Which pressure brings VMoN2 (P4/mmm) to the set lattice parameter a

For VMoN2 (P4/mmm), the pressure is varied until the lattice parameter a is 2.951 Å within 0.001 Å. Each run is an LDA calculation in VASP. The settings open to us are limited to 0, 3, 6 and 9 GPa.

The first run, at 0 GPa, gives 2.958 Å. Pressure usually shortens the lattice parameters. With the current value too high, that points to 3 GPa, which gives 2.950 Å. This is within the tolerance, so the search ends. Interpolated between runs, the point of exactly 2.951 Å lies near 2.63 GPa.